## Progress report: share of Ge replaced by P and the lattice parameter b of Ge4Sn (C2/m)

The question for Ge4Sn (C2/m) is at which share of Ge replaced by P its lattice parameter b reaches 4.1961 Å, within 0.0100 Å. I am answering it with GFN1-xTB calculations in tblite 0.8.0. For this question I am limited to the settings 0, 4.17, 6.25 and 12.5 %, and I cannot place runs between them.

My first calculation was at 12.5 %. The result is 4.4549 Å. Since the first value, taken at one end of the available settings, was too high, the remaining candidates all lie on a single side. Next comes 4.17 %, and it gives 4.2823 Å. From a straight line through the two most recent points, the target should be near 0.0 %. Running at 0 %, the closest available setting, gives 4.1997 Å. With that, the target of 4.1961 Å is met within the tolerance, after three runs in total.